This search varies the biaxial strain in the (001) plane for AlInAsP (Pmm2). The target is a density of 4.41 g/cm³, give or take 0.01 g/cm³. The calculations use PBEsol in VASP. Calculations can be done for -4.5, -3, -1.5 and 0 % and for no other setting.

A run at 0 % comes first. It gives 4.28 g/cm³.

The value so far is too low. We know that stretching a crystal usually lowers its density. This points to −3 % as the next setting. It gives 4.41 g/cm³.

The result lies within the tolerance. No further runs are needed.